### Selecting a crystal from crystals of space group C2 that contain phosphorus by its shear modulus

The aim of this numerical experiment is to find, among 9 crystals of space group C2 that contain phosphorus, one whose shear modulus is 18.97 GPa within 0.70 GPa. The shear modulus is calculated with PET-OMat-S+D3(BJ) in UPET, one candidate at a time.

The following table lists the formation energy of each candidate, as known from earlier calculations.

```
candidate   formation energy (eV/atom)
Cd2As3P                         -0.001
Hf3Si3P8                        -0.359
Cd2AsP3                         -0.041
In5As3P2                        -0.171
Ga2In3P5                        -0.267
TaNbP2                          -1.035
Cd2Sn2AsP3                      -0.067
AlGa2In2P5                      -0.336
Cd2Ge2AsP3                      -0.059
```

For crystals of space group C2 that contain phosphorus, earlier results indicate that a higher formation energy mostly comes with a lower shear modulus, so the next candidate is picked accordingly. We begin with TaNbP2, and the calculation gives 119.34 GPa. This is too high, so the next candidate should have a higher formation energy. We choose Cd2As3P, whose formation energy is -0.001 eV/atom, and obtain 18.61 GPa. This crystal thus meets the target within the tolerance, which concludes the search after two runs.